We used VASP 6.6.1 with PBE+D3(BJ) to work out which strain along [001] under uniaxial stress gave TaReW2Se8 (Pmm2) a density of 9.654 g/cm³, allowing 0.010 g/cm³ either way. Only the settings -1.6, -0.8, 0, +0.8 and +1.6 % are admissible for the calculations.

Our first try was at 0 %, which came out at 9.554 g/cm³.

At this point the value was too low. We knew that stretching a crystal usually lowers its density, so we moved to −1.6 %, which gave 9.655 g/cm³.

That landed within the tolerance, which ended the search.

Interpolated between the runs, the exact value of 9.654 g/cm³ sat at about −1.584 %.